At which biaxial strain in the (100) plane does the mean nearest-neighbour distance of Si3Ge3N8 (C2) come to 1.7510 Å, within 0.0008 Å? This is answered with calculations in MACE 0.3.16, using MACE-MPA-0+D3(BJ). Runs can be carried out at -3, -2, -1 and 0 % and at no other settings.

The first setting tried is 0 %. The calculation gives 1.7659 Å.

At this point the value is too high. The relevant fact is that stretching a crystal usually moves its atoms apart. This points to -2 % as the next setting. The run gives 1.7551 Å.

A straight line through the last two runs reaches the target at about -2.8 %. The nearest available setting is -3 %. It gives 1.7509 Å.

The result falls inside the tolerance. The search is complete.